Biaxial strain in the (11-20) plane as a control on the density of Si2GeN4 (R3m)

We search for the biaxial strain in the (11-20) plane that brings the density of Si2GeN4 (R3m) to 4.76 g/cm³, with a tolerance of 0.01 g/cm³. Each run uses SevenNet-0 in SevenNet 0.13.0. Only the settings 0, +1.2, +2.4 and +3.6 % are available for runs.

At +3.6 %, the first calculation yields 4.59 g/cm³.

So far the result is too low. We know that stretching a crystal usually lowers its density. This points to +2.4 % as the next setting, which gives 4.67 g/cm³.

A straight line through the last two points hits the target at about +1.1 %. At +1.2 %, the closest available, we obtain 4.76 g/cm³.

This falls within the tolerance. The search is complete after three runs.

The table gives each of these runs in the order in which they were carried out.

```
strain (%)	density (g/cm³)
3.6	4.59
2.4	4.67
1.2	4.76
```